## Finding a target substitution energy in point defects in crystals that contain aluminium

The task is to find, among 13 point defects in crystals that contain aluminium, a crystal with a substitution energy of 2.6 eV, give or take 0.2 eV. We compute the candidates one by one with r2SCAN in VASP.

We already have the change in volume per atom of every candidate from earlier calculations. The table shows them.

| candidate | crystal structure | defect | change in volume (%) |
|---|---|---|---|
| AlB2 | P6/mmm | Hg-doped, cell of 24 atoms | 5.9 |
| ZrAl3 | Cu3Au type | Nb-doped, cell of 32 atoms | -1.1 |
| Ga3AlAs4 | P3m1 | Si-doped, cell of 32 atoms | -0.3 |
| NaAlSi | P4/nmm | Zn-doped, cell of 24 atoms | 0.5 |
| AlInAs2 | P-4m2 | Sn-doped, cell of 32 atoms | 2.4 |
| Al4GaInAs6 | C222 | Sb-doped, cell of 24 atoms | 2.2 |
| KAlSiO4 | P6_3 | In-doped, cell of 42 atoms | 4.8 |
| Al3Cu2 | I4/mmm | Si-doped, cell of 25 atoms | -0.5 |
| Ti2AlN | P6_3/mmc | Zn-doped, cell of 32 atoms | 0.0 |
| AlInSbN | R3m | S-doped, cell of 28 atoms | -2.0 |
| NbAlRu2 | Heusler | Co-doped, cell of 32 atoms | -0.7 |
| Al5Co2 | P6_3/mmc | Hg-doped, cell of 28 atoms | 2.6 |
| AlIn2SbAs2 | P3m1 | Si-doped, cell of 24 atoms | 0.2 |

We use a trend from earlier results for point defects in crystals that contain aluminium: where the change in volume per atom is larger, the substitution energy is mostly higher.

First candidate: Zn-doped NaAlSi, with 1.0 eV.

Since the result is too low, the next candidate has a larger change in volume per atom: Sb-doped Al4GaInAs6, at 2.2 %, giving 0.9 eV.

Sb-doped Al4GaInAs6 does not follow the rule of thumb and lands further off. The change in volume per atom is not the whole story. We go on. Since the result is too low, the next candidate has a larger change in volume per atom: In-doped KAlSiO4, at 4.8 %, giving 8.3 eV.

The linear estimate is a change in volume per atom of about 2.8 %. The closest remaining candidate is Hg-doped Al5Co2, at 2.6 %, which gives 2.5 eV.

That matches 2.6 eV. The search ends after four runs.